The question is at which biaxial strain in the (001) plane the volume per atom of BaSrTi2O6 (Fm-3m) reaches 12.65 Å³, within 0.03 Å³. Calculations with rigid-ion Morse in LAMMPS 22 Jul 2025 provide the answer. Only the settings -1.5, 0, +1.5 and +3 % can be examined, as the runs are restricted to these values.

The value obtained at 0 %, the starting point, is 12.46 Å³.

Because stretching a crystal usually gives it more volume, a result that is too low points to the side of the range where +1.5 % lies, and the run at that setting gave 12.64 Å³.

This lies within the tolerance, and the search ended there.